Target: a surface energy of 0.65 J/m², within 0.06 J/m². Candidates: 14 films with (110) faces. Method: PET-OMat-S+D3(BJ) in UPET, one calculation at a time. Earlier calculations give the mean nearest-neighbour distance of each candidate:

```
candidate	crystal structure	film	mean nearest-neighbour distance (Å)
ZnSiAs2(110)	I-42d	4.0 Å	2.33
CdS(110)	zinc blende	18.8 Å	2.52
SiO2(110)	I-4	18.5 Å	1.61
Mg2CdO3(110)	I4/mmm	6.7 Å	2.13
LiPN2(110)	I-42d	6.4 Å	1.69
BAs(110)	zinc blende	10.2 Å	2.04
InAgS2(110)	I-42d	8.2 Å	2.45
GaSb(110)	zinc blende	11.0 Å	2.65
ZnGeP2(110)	I-42d	3.9 Å	2.27
ZnSe(110)	zinc blende	10.0 Å	2.42
RbCl(110)	CsCl type	8.2 Å	3.39
InAs(110)	zinc blende	17.2 Å	2.64
TiO2(110)	C2/m	7.1 Å	1.83
ZnTe(110)	zinc blende	13.1 Å	2.61
```

For films with (110) faces, a larger mean nearest-neighbour distance mostly goes with a lower surface energy. We use this to pick the next candidate. The first candidate is BAs(110). Its surface energy comes out at 1.91 J/m². Since the result is too high, the next candidate has a larger mean nearest-neighbour distance. This is GaSb(110), with 2.65 Å. Its result: 0.67 J/m². This is the crystal that was sought.